### Finding the biaxial strain in the (001) plane that gives Si6GeC (Pm) a chosen density

Calculations with PBE in GPAW 26.7.0 are used to find the biaxial strain in the (001) plane at which the density of Si6GeC (Pm) comes to 3.04 g/cm³, within 0.01 g/cm³. The choice is limited to -4.5, -3, -1.5 and 0 %, since these are the only settings at which runs can be made.

The result of the first run, at 0 %, is 2.92 g/cm³.

Here the value is too low, and stretching a crystal usually lowers its density. This points to -3 % as the next setting, which yields 3.04 g/cm³.

The result lies within the tolerance, and the search stops here.